Calculations (PBEsol, VASP) are used to find at which pressure the volume per atom of CaCuO2 (P4/mmm) equals 10.229 Å³, to within 0.070 Å³. Calculations can be carried out at 0, 5, 10 and 20 GPa and at no other settings.

Starting at 0 GPa, a value of 11.531 Å³ is found. Because pressure lowers the volume per atom, and the value obtained so far is too high, the search was moved to 5 GPa. This run gave 11.107 Å³. A straight line through the last two runs reaches the target at about 15.4 GPa. The nearest available setting, 20 GPa, gives 10.182 Å³. The value is within the tolerance, and the search was stopped here, after three runs.